The goal is a mean nearest-neighbour distance of 1.80 Å for GaB2PN2 (I-4m2), within 0.01 Å. We look for the biaxial strain in the (001) plane that gives it. The runs use PBEsol in VASP 6.6.1. There are runs at -1.2, 0, +1.2 and +2.4 %. Those are the only settings we can use.

First try: 0 %. That gives 1.77 Å.
The value came out too low. What we know is that stretching a crystal usually moves its atoms apart. So +2.4 % is the sensible next step. It gives 1.80 Å.
That is close enough to the target. The search took two runs.